At which pressure does the volume per atom of Sn2Se6C (C222) reach 31.385 Å³, within 0.300 Å³? We answer this with PBEsol calculations in VASP. We can run the calculations only at 0, 1.5, 3, 4.5 and 6 GPa.

Starting at 0 GPa, we obtain 32.971 Å³. With the value too high, we turn to 1.5 GPa, because pressure lowers the volume per atom. This run gives 31.220 Å³. That is within the tolerance, so no further runs are needed.